We seek the pressure at which SrO (CsCl type) attains a band gap of 2.608 eV to within 0.008 eV, determining it through PBEsol calculations in VASP. Because runs can be performed only at 0, 5, 10, 15 and 20 GPa, the discussion that follows is confined to these settings.

The search begins at 5 GPa, where the result is 2.641 eV. The result exceeds the target, but one run alone does not reveal which way to move, so a further calculation at 0 GPa follows and gives 2.660 eV. A linear estimate based on the two latest runs gives roughly 13.7 GPa, and the calculation at the closest available setting, 15 GPa, returns 2.558 eV. The values at 5 GPa and 15 GPa fall on either side of the target, which leads to a calculation at 10 GPa between them, with the result 2.610 eV. This value is within the tolerance of the target, so no further runs were needed, and the search was complete after four runs.